# Determination of the biaxial strain in the (001) plane at which BaTiO3 (cubic perovskite) reaches a specified minimum direct gap

At which biaxial strain in the (001) plane does the minimum direct gap of BaTiO3 (cubic perovskite) come to 3.257 eV, to within 0.006 eV? Calculations with G0W0@LDA in ABINIT 10.8.3 are used to answer this. All structures used here were previously relaxed with r2SCAN. Calculations are available only at the following settings: -1.2, 0, +1.2 and +2.4 %.

The first run, at +1.2 %, gives 3.183 eV. The result lies below the target. To establish the direction of the trend, a second run is performed at -1.2 %, with the result 3.272 eV. The target thus lies between the results at -1.2 % and +1.2 %, so the next run is made at 0 %, between the two. It gives 3.258 eV. With this result inside the tolerance, the search is complete after three runs. If the runs are interpolated, a value of precisely 3.257 eV corresponds to a setting of approximately +0.02 %.